Exercise: which of 11 point defects in crystals that contain tellurium has a change in volume per atom of -1.60 %, within 0.10 %? The change in volume per atom is calculated with r2SCAN+D3(BJ)-ATM in the unnamed code, one candidate at a time. From earlier calculations, the candidates have the following values of distance to the site's neighbours.

```json
[
  {"candidate": "ZnCdTe2", "crystal structure": "R3m", "defect": "Ga-doped, cell of 28 atoms", "mean distance to neighbours (Å)": 2.715},
  {"candidate": "BiSb3Te3S3", "crystal structure": "R3m", "defect": "8.33% P", "mean distance to neighbours (Å)": 2.627},
  {"candidate": "LaBiTe2O", "crystal structure": "P4/nmm", "defect": "Se-doped, cell of 30 atoms", "mean distance to neighbours (Å)": 2.647},
  {"candidate": "HgTe", "crystal structure": "zinc blende", "defect": "I-doped, cell of 32 atoms", "mean distance to neighbours (Å)": 3.168},
  {"candidate": "Pt3Te4", "crystal structure": "R-3m", "defect": "S-doped, cell of 28 atoms", "mean distance to neighbours (Å)": 2.493},
  {"candidate": "Ga3InTeSe3", "crystal structure": "P3m1", "defect": "P-doped, −0.75% biaxial strain in the (0001) plane, cell of 32 atoms", "mean distance to neighbours (Å)": 2.305},
  {"candidate": "Ag2HgSiTe2Se2", "crystal structure": "C2", "defect": "Cu-doped, cell of 32 atoms", "mean distance to neighbours (Å)": 2.547},
  {"candidate": "AlCdBiTe", "crystal structure": "R3m", "defect": "Se-doped, cell of 28 atoms", "mean distance to neighbours (Å)": 2.637},
  {"candidate": "Ga4SnSb2Te", "crystal structure": "I-42m", "defect": "Cl-doped, cell of 32 atoms", "mean distance to neighbours (Å)": 2.776},
  {"candidate": "Al2CuAgTe4", "crystal structure": "I-42m", "defect": "Ge-doped, cell of 32 atoms", "mean distance to neighbours (Å)": 2.758},
  {"candidate": "Cd2Hg3Te3Se2", "crystal structure": "Cm", "defect": "Sb-doped, cell of 30 atoms", "mean distance to neighbours (Å)": 2.732}
]
```

Earlier results for point defects in crystals that contain tellurium show distance to the site's neighbours and change in volume per atom mostly rising together: a larger distance to the site's neighbours, a larger change in volume per atom. The next candidate is chosen accordingly. Calculating I-doped HgTe first yields a change in volume per atom of 2.08 %. Too high, so the next pick has a smaller distance to the site's neighbours: BiSb3Te3S3 with 8.33% P, 2.627 Å, giving -1.55 %. This crystal meets the tolerance and ends the search.